Among 10 crystals that contain magnesium, one with a minimum optical phonon frequency of 38 cm⁻¹, within 6 cm⁻¹, was to be found. Candidates were calculated one at a time with PBE in VASP.

Earlier calculations have already provided the bulk modulus of every candidate. These values are listed here:

\begin{tabular}{lrr}
\hline
candidate & structure & bulk modulus (GPa) \\
\hline
MgSiO3 & R32 & 202.7 \\
Mg2SeS & P-4m2 & 50.3 \\
Mg4SnN4 & P-43m & 109.3 \\
Mg3ZnSe4 & P-43m & 47.9 \\
MgZn3Te2S2 & P3m1 & 50.2 \\
CaMgZnN2 & P2/c & 109.0 \\
Mg2Pt & antifluorite & 69.7 \\
K2Mg2SbP & P3m1 & 21.2 \\
MgZn2CdTe4 & Cm & 38.8 \\
MgZnO2 & R-3m & 158.4 \\
\hline
\end{tabular}

Earlier results for crystals that contain magnesium show that those with a higher bulk modulus mostly have a higher minimum optical phonon frequency, and this was used to guide the choice of candidates.

The first candidate taken was K2Mg2SbP, and its minimum optical phonon frequency came out as 22 cm⁻¹.

To bring the result up, MgZn2CdTe4 was taken next, as its bulk modulus of 38.8 GPa is higher. It gave 35 cm⁻¹.

With this value the target of 38 cm⁻¹ is reached within the tolerance, and this crystal was taken as the answer after two runs.